We looked for a volume per atom of 13.74 Å³, within 0.30 Å³, among 8 crystals that contain oxygen. One candidate at a time was calculated with PBE+D3(BJ) in CP2K. The mean atomic mass of each candidate is already known and is listed below.

```json
[
  {"candidate": "SiO2", "structure": "P6_222", "mean atomic mass (u)": 20.03},
  {"candidate": "Na3SbO4", "structure": "I-43m", "mean atomic mass (u)": 31.84},
  {"candidate": "LaCuO2", "structure": "R-3m", "mean atomic mass (u)": 58.61},
  {"candidate": "ZnO", "structure": "P6_422", "mean atomic mass (u)": 40.69},
  {"candidate": "K3AuO", "structure": "Pm-3m", "mean atomic mass (u)": 66.05},
  {"candidate": "HgO2", "structure": "Pa-3", "mean atomic mass (u)": 77.53},
  {"candidate": "AlHO2", "structure": "Pmmn", "mean atomic mass (u)": 15.00},
  {"candidate": "GeO2", "structure": "rutile", "mean atomic mass (u)": 34.88}
]
```

The search is guided by a trend seen in earlier results for crystals that contain oxygen. In these, a higher mean atomic mass is mostly accompanied by a larger volume per atom. For the first candidate, HgO2, the volume per atom came out as 14.43 Å³. Since the value was above the target, we chose a crystal with a lower mean atomic mass. The choice was K3AuO, at 66.05 u, which gave 28.34 Å³. The value for K3AuO moved away from the target, which the rule of thumb did not predict. Other factors besides the mean atomic mass are involved. Since the value was above the target, we chose a crystal with a lower mean atomic mass. The choice was SiO2, at 20.03 u, which gave 13.75 Å³. After three runs, SiO2 gave 13.75 Å³, which meets the target of 13.74 Å³.